Our target is a transverse speed of sound of 3.200 km/s, with a tolerance of 0.050 km/s, somewhere among 13 crystals of space group I-4m2 that contain silicon. We calculate the candidates one by one with PBEsol in VASP 6.6.1.

Each candidate's mean atomic mass is known in advance. The values are:

| candidate | mean atomic mass (u) |
|---|---|
| ScNbSiGeO8 | 30.5 |
| HfNiRuSi2 | 78.9 |
| Si2Sn | 58.3 |
| ZrSi2SnO8 | 32.8 |
| SnSiO4 | 35.1 |
| TiSi2SnO8 | 29.2 |
| LaNbSi2O8 | 34.7 |
| TiNiRuSi2 | 52.8 |
| Si5C | 25.4 |
| HfSi2SnO8 | 40.1 |
| Si5Ge | 35.5 |
| Hf2SiSnO8 | 52.6 |
| Hf2SiGeO8 | 48.8 |

In earlier results for crystals of space group I-4m2 that contain silicon, the transverse speed of sound has mostly been lower where the mean atomic mass is higher, so the mean atomic mass serves as a guide for picking candidates.

The first candidate is SnSiO4, and its transverse speed of sound comes out as 3.692 km/s.

That is too high, so the next candidate has a higher mean atomic mass: Hf2SiGeO8, with 48.8 u. It gives 3.706 km/s.

With Hf2SiGeO8, the value moved away from the target instead of toward it. The mean atomic mass alone does not decide the outcome, and we continue. Since the value is too high, we pick Si2Sn, whose mean atomic mass is higher at 58.3 u. The calculation gives 3.302 km/s.

Too high, so we choose a higher mean atomic mass. The next candidate is HfNiRuSi2 (78.9 u), which gives 3.211 km/s.

Its result is within the tolerance, so the search stops here with this crystal as the answer.